This search concerns C (diamond) and its band gap. The target is 7.357 eV, with a tolerance of 0.070 eV. The setting to vary is the thickness of a hydrogen-capped film with (110) faces, and the runs use SCC-DFTB+LJ in DFTB+. The available settings are limited to 3.8, 6.3, 8.8 and 11.4 Å.

The first setting tried is 11.4 Å. The calculation gives 7.165 eV. The first run was made at a setting at one end of the range, and its value was too low, so only settings on one side remain. The next run therefore uses 6.3 Å, which gives 7.664 eV.

One result is above the target and one below, at 6.3 Å and 11.4 Å. The next run uses 8.8 Å, a setting between them. The result is 7.332 eV. This value is close enough to 7.357 eV. The search ends after three runs.